Finding the biaxial strain in the (0001) plane that gives BeO (wurtzite) the right strain normal to the plane

The aim here is to find the biaxial strain in the (0001) plane at which the strain normal to the plane of BeO (wurtzite) reaches -0.366 %, within 0.040 %. Calculations with LDA in ABINIT provide the answer. Runs are available at -1, -0.5, +0.5 and +1 % and at no other settings.

To begin with, a run at -1 % gives 0.374 %. So far the result is too high. Physics offers a guide here: a crystal that is stretched in a plane usually gets thinner across it. Following that hint, the next run uses -0.5 % and yields 0.186 %. A linear estimate from the last two runs points to roughly +0.97 %, so the next run uses the nearest available setting, +1 %, and yields -0.384 %. This is within the tolerance of the target value, so no further runs are needed.

The table below lists every run described above, in the order in which it was carried out.

```
strain (%)  normal strain (%)
-1                      0.374
-0.5                    0.186
1                      -0.384
```